# Matching a required volume per atom among crystals that contain nickel

A volume per atom of 8.194 Å³, within 0.300 Å³, is the target for a search among 12 crystals that contain nickel. The calculations use PBEsol in SIESTA, one candidate after another. The table lists the known mean atomic mass of every candidate.

| candidate | mean atomic mass (u) |
|---|---|
| NiSi (P2_13) | 43 |
| NiAs2 (Pnnm) | 70 |
| Ti2Ni3PtSi2 (Pm) | 65 |
| ZnCr2Ni (P4/mmm) | 57 |
| CoNi2PdSi4 (Pm) | 49 |
| FeNiB2 (Pmc2_1) | 34 |
| LiNiO2 (R-3m) | 24 |
| Al2Ni6BiSb (Pmm2) | 74 |
| Ni3Sn2BiSb (Pm) | 106 |
| Al2NiRu (P4/mmm) | 53 |
| ZrNi2Si2 (I4/mmm) | 53 |
| Al5Ni3Cu2 (P4/mmm) | 44 |

Among crystals that contain nickel, a higher mean atomic mass has mostly gone with a larger volume per atom in earlier results, and the search uses this as a guide.

Starting with Al5Ni3Cu2, the result is 12.253 Å³.

This is too high, so the next candidate has a lower mean atomic mass: LiNiO2, at 24 u. It gives 8.278 Å³.

This crystal meets the target of 8.194 Å³ within the tolerance and is the one that was looked for.